**Screening crystals that contain copper by elastic constant C12**

Which of 9 crystals that contain copper has an elastic constant C12 of 103 GPa, within 3 GPa? The elastic constant C12 is calculated with PET-OMat-S in UPET, one candidate at a time. From earlier calculations, the candidates have the following volumes per atom:

```
candidate      structure  volume per atom (Å³)
LiCuBi      half-Heusler                21.416
Al3NiCuIr           P4mm                13.016
NbNiCu2            F-43m                13.206
Cu2AgSn            F-43m                16.372
TiCu2Au           P4/mmm                14.633
CoCu2Ag3            P4mm                14.661
CoCuRu2            P-6m2                12.709
Cu2AgAuSn2          I4mm                18.732
NiCu3         Cu3Au type                11.483
```

Among crystals that contain copper, a larger volume per atom mostly goes with a lower elastic constant C12, as earlier results show. The search uses this to pick candidates. We start with TiCu2Au and obtain 139 GPa. Too high, so we move to a larger volume per atom. For Cu2AgAuSn2, with 18.732 Å³, the result is 57 GPa. Joining the last two results by a straight line gives a volume per atom of about 16.433 Å³. Among those left, Cu2AgSn, at 16.372 Å³, is nearest. Its result is 101 GPa. This crystal is the one sought, and the search ends.